### A search among crystals of space group Pa-3 for a given density

We searched among 8 crystals of space group Pa-3 for one with a density of 5.01 g/cm³, within 0.10 g/cm³, calculating the density with PBEsol in GPAW for one candidate at a time. As a guide to the search, the table below lists the mean atomic mass of each candidate, which is already known.

```
candidate,mean atomic mass (u)
InAs,95
CoAs2,70
SnS2,61
HgSe2,120
MoSe2,85
FeS2,40
MoP2,53
OsS2,85
```

Since earlier results for crystals of space group Pa-3 show that a higher density is mostly found where the mean atomic mass is higher, the search was directed accordingly.

The first candidate, MoSe2, gives a density of 7.11 g/cm³.

This is above the target, so we turned to a crystal with a lower mean atomic mass, namely MoP2 (53 u), which gives 5.05 g/cm³.

Its value matches the target of 5.01 g/cm³ within the tolerance, so this is the crystal that was sought.